Lattice parameter a of La2InAgSb4 (P-4m2) as a function of pressure

At what pressure does the lattice parameter a of La2InAgSb4 (P-4m2) come to 4.437 Å, within 0.004 Å? To answer this, we carried out PBEsol calculations with SIESTA. Runs could be performed only at 0, 1.5, 3 and 6 GPa.

The search begins at 3 GPa, with a result of 4.391 Å. At this point the value is too low. It is known that pressure usually shortens the lattice parameters. Following this, we chose 0 GPa, which gives 4.435 Å. That result lies within the tolerance, so the search stops after two runs.